# Finding the number of layers at which Zr2HfSe6 (R-3) reaches a given electron affinity

At which number of layers would the electron affinity of Zr2HfSe6 (R-3) come to 5.08 eV, within 0.01 eV? This was determined by PBE+D3(BJ) calculations in the unnamed code. Runs were possible only at the following settings: 1, 2, 3 and 4 layers.

At 2 layers, the first run gave 5.17 eV. The value was above the target. Since one run gave no direction, a second run followed at 4 layers, giving 5.23 eV. The step had moved the value the wrong way. A run on the other side, at 1 layer, gave 5.09 eV. This value was accepted as within the tolerance, which ended the search.